## Search among crystals that contain calcium for a given band gap

Target for this search: a band gap of 2.280 eV, within 0.300 eV, among 14 crystals that contain calcium. The candidates are calculated one by one with PBEsol+D3 in SIESTA. The table below lists the formation energy of the candidates, taken from previous calculations.

| candidate | structure | formation energy (eV/atom) |
|---|---|---|
| Ca6GeSnO2 | Fm-3m | -1.82 |
| Ca2AsCl | R-3m | -1.89 |
| Ca2MgZnI2N2 | Cmm2 | -0.99 |
| Ca2MgHgI2N2 | Cmm2 | -0.94 |
| CaF2 | rutile | -4.19 |
| SrCaO4 | I422 | -2.12 |
| CaCdF4 | Pmmn | -3.21 |
| CaF2 | fluorite | -4.30 |
| CaF2 | Pnma | -4.27 |
| Ca4H7F | P-43m | -1.14 |
| Na3CaLuSe4 | P-43m | -1.24 |
| Ca2MgCdI2N2 | Cmm2 | -0.95 |
| Ca2AsI | R-3m | -1.73 |
| Ca4H3F5 | P-43m | -2.87 |

Earlier results for crystals that contain calcium show that those with a higher formation energy mostly have a smaller band gap. This trend guides the choice of candidates here. The first calculation, for Ca4H7F, yielded 0.793 eV. The value lies below the target. The next calculation was for Ca6GeSnO2, which has a lower formation energy (-1.82 eV/atom), and the result was 0.000 eV. For Ca6GeSnO2, the result moved in the wrong direction. This shows that the formation energy is not all that matters. The search continues with the remaining candidates. As the value is too low, the search moved to a lower formation energy, choosing Ca4H3F5 (-2.87 eV/atom). The calculation gave 4.753 eV. A linear estimate from the last two results placed the target at a formation energy of about -2.32 eV/atom. The nearest candidate left was SrCaO4 (-2.12 eV/atom), which gave 2.471 eV. This identifies the crystal in question, and no further candidates were examined.